**Search over share of Se replaced by O for a target volume per atom in Zn4TeSe3 (P-43m)**

This search fixes the share of Se replaced by O for which Zn4TeSe3 (P-43m) reaches a volume per atom of 21.409 Å³, give or take 0.500 Å³. Calculations: MACE-MPA-0, MACE 0.3.16. The setup allows runs at 0, 33.3, 66.7 and 100 % and at no other settings.

We begin with 66.7 %, which yields 18.166 Å³. That is too low, and one run does not show which way to go. A second run at 0 % gives 25.264 Å³. From the last two runs a straight line gives roughly 36 %. We take 33.3 % as the nearest setting. Result: 21.259 Å³. That is within the tolerance. The search takes three runs in total.